### Finding a crystal with a set ionisation energy among films that contain cadmium

Which of 16 films that contain cadmium has an ionisation energy of 5.684 eV, within 0.040 eV? I calculate the ionisation energy one candidate at a time with PBE in Quantum ESPRESSO.

Earlier calculations supply the following mean nearest-neighbour distances for the candidates.

| candidate | crystal structure | film | mean nearest-neighbour distance (Å) |
|---|---|---|---|
| Cd3Se2S(100) | Imm2 | 6.5 Å | 2.563 |
| CaCdAsCl(11-20) | P-6m2 | 4.7 Å | 2.629 |
| CdPbSeS(11-20) | R3m | 4.1 Å | 2.594 |
| CdZnS2(10-10) | P6_3mc | 3.5 Å | 2.321 |
| Zn2Cd3Se3S2(010) | Cm | 8.3 Å | 2.428 |
| Cd4Se3S(010) | Cm | 10.8 Å | 2.594 |
| CdTe(10-10) | wurtzite | 12.1 Å | 2.820 |
| Mg2ZnCdO4(11-20) | R3m | 6.2 Å | 2.003 |
| Ba3Cd2As4(010) | C2/m | 4.7 Å | 2.801 |
| CdSiO3(100) | C2/m | 6.7 Å | 1.767 |
| Cd5Te3Se2(110) | – | 12 Å, Se at the surface | 2.744 |
| Cd4Te3Se(010) | Cm | 6.9 Å | 2.740 |
| CdO(110) | zinc blende | 14.6 Å | 2.191 |
| Cd2TeSe(11-20) | P3m1 | 6.8 Å | 2.684 |
| MgZnCdTe3(11-20) | P3m1 | 9.1 Å | 2.714 |
| MgCd4Te5(100) | Imm2 | 9.3 Å | 2.805 |

For films that contain cadmium, earlier results show mean nearest-neighbour distance and ionisation energy mostly moving in opposite directions: a larger mean nearest-neighbour distance usually means a lower ionisation energy. I pick candidates accordingly.

First, CdSiO3(100): 6.969 eV. The result is above the target. Next is CdO(110), whose mean nearest-neighbour distance is larger at 2.191 Å. It gives 5.675 eV. It matches the target of 5.684 eV, and I stop after two runs.